This search runs through 12 crystals that contain sulfur, one PBE+D3(BJ) calculation in VASP 6.6.1 at a time, until a mean nearest-neighbour distance of 2.33 Å, within 0.01 Å, turns up.

The mean atomic mass of every candidate is already known, as the table below lists.

| candidate | structure | mean atomic mass (u) |
|---|---|---|
| Hf2Sn2Se5S3 | Cm | 90.45 |
| ZnSCl | P2_1/m | 44.30 |
| WMo3Se5S3 | Pm | 80.23 |
| GeSeS | Ima2 | 61.22 |
| TaSnSe2S2 | C2/m | 86.95 |
| Zr4Te3S5 | Pm | 75.67 |
| VSnSe2S2 | P2/m | 65.29 |
| WSnS4 | P-3m1 | 71.80 |
| Ta2PdS6 | C2/m | 73.41 |
| TaReW2S8 | P-6m2 | 82.61 |
| ZnS | wurtzite | 48.72 |
| Mo2TeSeS2 | Pm | 77.10 |

The search draws on a trend in earlier results for crystals that contain sulfur. Those with a higher mean atomic mass mostly show a larger mean nearest-neighbour distance.

WSnS4 goes first, with a mean nearest-neighbour distance of 2.50 Å.

That is too high, so we pick a crystal with a lower mean atomic mass: ZnS, with 48.72 u. It gives 2.33 Å.

That matches the target of 2.33 Å, and the search ends after two runs.